The aim is to identify, from 10 crystals of space group C2/c, a crystal whose band gap on the k-point mesh equals 1.50 eV with a tolerance of 0.10 eV. Candidates are calculated one after another with PBE+U in VASP. A gap below 0.1 eV counts as zero. The table below gives the formation energy of each candidate, taken from previous calculations.

```
candidate,formation energy (eV/atom)
Fe2AgF7,-2.39
NaVSi2O6,-2.95
Eu2InPd2,-0.68
LiFeSi2O6,-2.77
CsFeCoF6,-2.72
Gd4Pd4Ge3,-0.87
SrCoF5,-3.12
NaMn2SnF9,-2.78
NaV2CuO6,-2.11
Ta2Mn2FeO8,-2.69
```

For crystals of space group C2/c, earlier data suggest that the band gap on the k-point mesh is mostly smaller where the formation energy is higher, which is used to direct the search.

1. The initial calculation, for LiFeSi2O6, returns a band gap on the k-point mesh of 3.05 eV.
2. Since the result lies above the target, the next candidate should have a higher formation energy. The choice is Gd4Pd4Ge3 (-0.87 eV/atom), giving 0.00 eV.
3. The result is below the target, so NaV2CuO6, with a lower formation energy of -2.11 eV/atom, is calculated next and gives 1.03 eV.
4. A straight line through the last two results places the target at a formation energy of about -2.68 eV/atom. Of the remaining candidates, Ta2Mn2FeO8 (-2.69 eV/atom) comes closest and gives 3.01 eV.
5. Joining the two most recent results with a straight line indicates a formation energy of roughly -2.25 eV/atom. Fe2AgF7, at -2.39 eV/atom, is the closest remaining choice and returns 1.78 eV.

On the basis of the results obtained and the rule guiding the search, the sought crystal is expected to have a formation energy between -2.39 eV/atom and -2.11 eV/atom. None of the remaining untested candidates falls within this interval, and the search therefore ends without a match after five runs. The closest result was obtained for Fe2AgF7, at 1.78 eV.